## Dependence of the volume per atom of Ba2HfTiO6 (Fm-3m) on biaxial strain in the (001) plane

Calculations with PBEsol in the unnamed code are used to find the biaxial strain in the (001) plane at which the volume per atom of Ba2HfTiO6 (Fm-3m) is 13.55 Å³, within 0.02 Å³. Within the present scheme, calculations are possible exclusively at 0, +0.8, +1.6 and +2.4 %.

A first calculation at 0 % gives 13.39 Å³. The current value is too low. It is known that stretching a crystal usually gives it more volume. The search therefore moves to +1.6 %, which yields 13.69 Å³.

From a linear estimate based on the last two runs, the target lies at about +0.85 %. The next run is therefore made at +0.8 %, the nearest available setting, and gives 13.54 Å³. Since this is within the tolerance, the search terminates here, having required three runs.